One by one, 14 crystals that contain oxygen can be calculated with r2SCAN in the unnamed plane-wave code. The question is which of them has a density of 2.351 g/cm³, within 0.100 g/cm³.

For each candidate, the table below gives its mean atomic mass, which is known beforehand.

```
candidate                  mean atomic mass (u)
Pt3O4 (Pm-3n)                              92.7
CaGeO3 (cubic perovskite)                  32.1
La2ScInO6 (P2_1/c)                         53.4
LaFeO3 (R-3c)                              48.6
SnO2 (rutile)                              50.2
Zn2CdO3 (Cmc2_1)                           48.5
K2TaNbO6 (R3m)                             44.8
SiO2 (P4_12_12)                            20.0
TiSn3O8 (Immm)                             44.3
Ta2O5 (Pmmn)                               63.1
InPO4 (I4_1/amd)                           35.0
Ba2CeRuO6 (Fm-3m)                          61.2
BaCaTi2O6 (Pmm2)                           36.9
ZrO2 (Pca2_1)                              41.1
```

A pattern from earlier results for crystals that contain oxygen helps here: those whose mean atomic mass is higher mostly have a density that is higher.

Calculated first, TiSn3O8 yields a density of 6.302 g/cm³. The value is above the target, so the next choice is SiO2, with a lower mean atomic mass of 20.0 u, and it gives 2.323 g/cm³. The value lies within the tolerance, which makes this crystal the answer to the search.